Finding the strain along [0001] under uniaxial stress that gives MgSiO3 (R3c) a prescribed volume per atom

For MgSiO3 (R3c), the volume per atom depends on the strain along [0001] under uniaxial stress. The aim is to find the setting that gives 8.70 Å³ within a tolerance of 0.02 Å³, and PBEsol calculations in CP2K are used for this. The settings at which a calculation may be performed are restricted to -3, -1.5, 0, +1.5 and +3 %.

A starting value of 8.53 Å³ is obtained at 0 %. The next setting is fixed by the observation that stretching a crystal usually gives it more volume. As the present value is too low, the run is made at +3 %. It gives 8.70 Å³. This is within the tolerance, and the search is ended.